The question is which of 12 crystals of space group C2/m has a mean nearest-neighbour distance of 2.988 Å, within 0.040 Å. I calculate the mean nearest-neighbour distance for one candidate at a time with PET-OMAD-S in UPET. The table lists the known mean atomic mass of each candidate.

<table>
<tr><th>candidate</th><th>mean atomic mass (u)</th></tr>
<tr><td>Hf2W5N7</td><td>98.2</td></tr>
<tr><td>HfMoN2</td><td>75.6</td></tr>
<tr><td>TaAl4</td><td>57.8</td></tr>
<tr><td>Mg2Zn3O5</td><td>32.5</td></tr>
<tr><td>Cd2Pb3Te5</td><td>148.4</td></tr>
<tr><td>Hf5Nb2N7</td><td>84.0</td></tr>
<tr><td>SnPb5Se6</td><td>135.7</td></tr>
<tr><td>YSc4InN6</td><td>39.0</td></tr>
<tr><td>Ge2Sn</td><td>88.0</td></tr>
<tr><td>NbTe2</td><td>116.0</td></tr>
<tr><td>Sr4ScNbO8</td><td>44.0</td></tr>
<tr><td>CaZnAg</td><td>71.1</td></tr>
</table>

Guide for the search: among crystals of space group C2/m, earlier results show that a higher mean atomic mass mostly comes with a larger mean nearest-neighbour distance. The first candidate is Ge2Sn, which gives 2.519 Å. The value is below the target. I move to SnPb5Se6, whose mean atomic mass is higher (135.7 u), and obtain 3.011 Å. That matches the target of 2.988 Å within the tolerance, and I stop after two runs.